Problem: at which share of S replaced by Se does the effective hole mass of MgHgS2 (P3m1) reach 0.26 mₑ, to within 0.01 mₑ? We answer this with PBEsol calculations in VASP. Keep in mind that calculations are available only at 0, 16.7, 66.7 and 83.3 %, so the answer has to be one of these settings.

Starting at 83.3 %, we find 0.16 mₑ.

A value that is too low at an extreme setting leaves only one direction open. Accordingly, 16.7 % was examined next, and it gave 0.26 mₑ.

This meets the target of 0.26 mₑ within the tolerance, so no further runs are needed.